Locating the biaxial strain in its plane at which WMoS4 (single layer) reaches a target mean nearest-neighbour distance

WMoS4 (single layer): the biaxial strain in its plane is sought at which the mean nearest-neighbour distance equals 2.4417 Å within 0.0010 Å. Runs use PET-OMat-S in UPET 0.3.1. Runs are available only at 0, +1, +2 and +4 %.

The search begins at 0 %, with a result of 2.4135 Å.

The result so far is too low, and stretching a crystal usually moves its atoms apart. This points to +1 %, which gives 2.4199 Å.

By a linear estimate the target lies at about +4.4 %. The next run is at the nearest available setting, +4 %: 2.4421 Å.

The result lies within tolerance. Total: three runs.